GaInSe2 (single layer): reaching a target band gap by varying the strain along a shortest lattice vector under uniaxial stress

Using VASP 6.6.1 with PBE, we search for the strain along a shortest lattice vector under uniaxial stress at which the band gap of GaInSe2 (single layer) equals 1.297 eV to within 0.010 eV. For this question, results are available only for 0, +0.8, +1.6 and +3.2 %.

We start with +1.6 % and obtain 1.270 eV. This is too low, and a single run does not tell us which way to go, so we make a second run at +0.8 %. It gives 1.325 eV. At this point the search stops. The results for +0.8 % and +1.6 %, two adjacent settings, enclose the target of 1.297 eV, but neither is within the tolerance, and no setting lies between them. Of the two, +1.6 % comes closest with 1.270 eV. Interpolating linearly, one would expect the target near +1.21 %.